Objective: one of 12 crystals of space group P4mm with a maximum zone-centre phonon frequency without LO shift of 225.52 cm⁻¹, to within 20.00 cm⁻¹. Method: PBEsol in VASP, one candidate per run. The volume per atom of the candidates, known from previous calculations, is listed below.

| candidate | volume per atom (Å³) |
|---|---|
| TiAlIrRu | 13.8 |
| CaTiO3 | 11.6 |
| SrTiO3 | 11.8 |
| Na2Cu2TeSe | 20.3 |
| WTeO6 | 13.6 |
| MnFeCoNi | 10.3 |
| NaLiAu2Se2 | 19.7 |
| SnPbO3 | 13.7 |
| NbCuPtRu | 14.4 |
| Mg2ZnHgSe4 | 21.4 |
| CoNiCu2 | 10.9 |
| Y2ScAlN4 | 12.4 |

Earlier results for crystals of space group P4mm show that a larger volume per atom mostly accompanies a lower maximum zone-centre phonon frequency without LO shift. This trend guides the choice of candidates. For CoNiCu2, the first candidate, the calculated maximum zone-centre phonon frequency without LO shift is 290.96 cm⁻¹. This is above the target, so the next candidate has a larger volume per atom: SrTiO3, with a volume per atom of 11.8 Å³. It gives 544.48 cm⁻¹. Contrary to the rule, the result for SrTiO3 is further from the target. Volume per atom therefore does not fully control the result. Since the result is too high, the next candidate has a larger volume per atom. NbCuPtRu, with 14.4 Å³, gives 235.44 cm⁻¹. As this result lies within tolerance of the target value, this crystal is the one sought.